## Selecting a crystal with a set ionisation energy from films that contain oxygen

The search covers 13 films that contain oxygen and looks for an ionisation energy of 6.06 eV within 0.09 eV. Each candidate is calculated in turn with PBE in GPAW. Before these calculations, each structure was relaxed with r2SCAN.

From earlier calculations, the candidates have the following values of band gap:

\begin{tabular}{lrrr}
\hline
candidate & crystal structure & film & band gap (eV) \\
\hline
MgSb2O6(100) & P4\_2/mnm & 4.7 Å & 1.92 \\
ZrHfO4(100) & Cmmm & 13.7 Å & 3.71 \\
SiGeO4(100) & P2\_1 & 13.0 Å & 1.38 \\
YVO4(001) & I4\_1/a & 11.1 Å & 2.62 \\
SnSiO4(010) & Cmmm & 12.9 Å & 1.55 \\
Ag4WO4(110) & I4/mmm & 9.9 Å & 0.98 \\
Zn2SnO4(010) & Pbam & 4.9 Å & 1.66 \\
SrBiIO2(100) & Cmcm & 11.7 Å & 1.47 \\
HfO2(100) & P4\_2/nmc & 3.6 Å & 3.96 \\
TiO2(10-11) & P6\_222 & 7.8 Å & 3.31 \\
TaNO(001) & P2\_1/c & 10.3 Å & 1.81 \\
CdO(110) & zinc blende & 7.2 Å & 0.63 \\
HfSnO4(100) & C2/m & 5.3 Å & 1.61 \\
\hline
\end{tabular}

For films that contain oxygen, the ionisation energy is mostly higher where the band gap is larger, according to earlier results. The next candidate is chosen on this basis. Run 1: HfSnO4(100), giving 5.83 eV. This is too low, so the next candidate has a larger band gap: TaNO(001), with 1.81 eV. It gives 6.95 eV. From a straight line through the last two runs, the target lies near a band gap of 1.65 eV. Zn2SnO4(010) (1.66 eV) is nearest among the rest and gives 6.09 eV. The search stops here, since this crystal matches 6.06 eV.